## A crystal with a prescribed ionisation energy from among single layers

Which of 14 single layers reaches an ionisation energy of 4.82 eV, within 0.08 eV? To answer this, I computed the ionisation energy of one candidate at a time with r2SCAN in VASP. For the geometries, I used structures relaxed beforehand with a different method, PBEsol. From earlier calculations, I compiled the band gap of all candidates, as listed below.

| candidate | band gap (eV) |
|---|---|
| SbP | 0.40 |
| ZrHfS4 | 1.44 |
| ZrSnO4 | 3.28 |
| Al3BP4 | 1.80 |
| As4Te3S3 | 0.23 |
| ZrHf2Se2S4 | 1.09 |
| PtSnS4 | 1.49 |
| Sb2PICl2 | 1.20 |
| ZrHf2Se6 | 0.76 |
| InTe | 2.00 |
| Pt2Se3S | 1.69 |
| BiSbBr6 | 2.88 |
| Na2ReIBr5 | 1.82 |
| Zr8TeSe3S12 | 0.77 |

The choice of candidates was guided by earlier results for single layers, in which a larger band gap was mostly accompanied by a higher ionisation energy.

The first candidate was ZrHf2Se2S4, for which I obtained an ionisation energy of 6.18 eV. This is too high, so I turned to a crystal with a smaller band gap: As4Te3S3, whose band gap is 0.23 eV. It gave 4.87 eV. This agrees with 4.82 eV within the tolerance, so no further candidates needed to be examined.